# Matching a required density within a set of crystals of space group P-4m2

From 9 crystals of space group P-4m2, a crystal is to be identified whose density is 4.88 g/cm³, within 0.10 g/cm³. The density is obtained one candidate at a time from MS2 calculations in GPAW 26.7.0. The candidates are listed below together with their known mean atomic mass.

| candidate | mean atomic mass (u) |
|---|---|
| Al2AsP | 40.0 |
| Na2InAuP2 | 70.0 |
| SiSnC2 | 42.7 |
| HfGeO4 | 52.5 |
| Na2InAgP2 | 55.1 |
| LiInTe2 | 94.2 |
| Ge3Pb | 106.3 |
| Na2InCuP2 | 47.7 |
| GaInSb2 | 107.0 |

Earlier results for crystals of space group P-4m2 show that those with a higher mean atomic mass mostly have a higher density. This guides the choice of candidates.

1. The search begins with GaInSb2. Its density is calculated to be 5.68 g/cm³.
2. The result lies above the target. The next choice is therefore LiInTe2, whose mean atomic mass of 94.2 u is lower. Its result is 4.81 g/cm³.

The search is thus complete: this crystal meets the requirement within the tolerance.